We look for the biaxial strain in the (0001) plane that brings the volume per atom of Nb2AsC (P6_3/mmc) to 14.715 Å³, within 0.020 Å³, using MACE-MPA-0 calculations in MACE 0.3.16. We can compute the crystal only at -1.5, -0.75, 0, +0.75 and +1.5 %.

The first run, at 0 %, gives 14.614 Å³.

So far the result is too low, and physics points the way: stretching a crystal usually gives it more volume. The search therefore tries +1.5 % and obtains 14.838 Å³.

Drawing a straight line through the two latest points puts the target near +0.68 %. At +0.75 %, the nearest setting we can use, the value is 14.724 Å³.

That is within the tolerance, so the search stops here.